We search 11 crystals that contain oxygen for a density of 6.933 g/cm³, within 0.200 g/cm³, using PBEsol calculations in VASP 6.6.1, one candidate after another.

For every candidate, the mean atomic mass is already available:

```
candidate           mean atomic mass (u)
ScBO3 (R-3c)                        20.8
Ba2HfNbO6 (R-3m)                    64.2
MgTiO3 (P4mm)                       24.0
Zr2HfPb3O9 (P3m1)                   75.1
NiAs2O4 (P4_2/mbc)                  38.9
Al2CuS2O2 (Imma)                    30.5
Ti3O5 (C2/m)                        27.9
As2O3 (P4_2/mcm)                    39.6
LuScAl2O6 (P-3m1)                   37.0
CaRu2PbO6 (R3m)                     54.5
La2NbZnO6 (P4/mmm)                  53.2
```

Earlier results for crystals that contain oxygen show that those with a higher mean atomic mass mostly have a higher density, and this guides the choice.

The search begins with ScBO3, whose density is 3.454 g/cm³.

With the value below the target, La2NbZnO6 is chosen for its higher mean atomic mass of 53.2 u. It yields 6.969 g/cm³.

That is within the tolerance, so this crystal is the answer, found after two runs.